Locating a crystal with a chosen effective electron mass among crystals of space group I-42d

The question is which of 8 crystals of space group I-42d has an effective electron mass of 0.547 mₑ, within 0.010 mₑ. We calculate the effective electron mass for one candidate at a time, with LDA in Quantum ESPRESSO. Previous calculations provide the band gap of all candidates, and we summarise them in the table that follows.

```
candidate	band gap (eV)
MgGeN2	2.8
AlAgTe2	1.1
SiO2	5.8
LiPN2	3.6
GeO2	3.8
CO2	7.6
LiGaTe2	1.6
CuPN2	1.9
```

Among crystals of space group I-42d, a larger band gap mostly goes with a larger effective electron mass, as earlier results show. We use this to choose which candidate to calculate.

We begin with MgGeN2. Result: 0.249 mₑ.

The value falls short of the target. A candidate with a larger band gap is SiO2 (5.8 eV), and its result is 0.551 mₑ.

That meets the target of 0.547 mₑ, so the search stops with this crystal.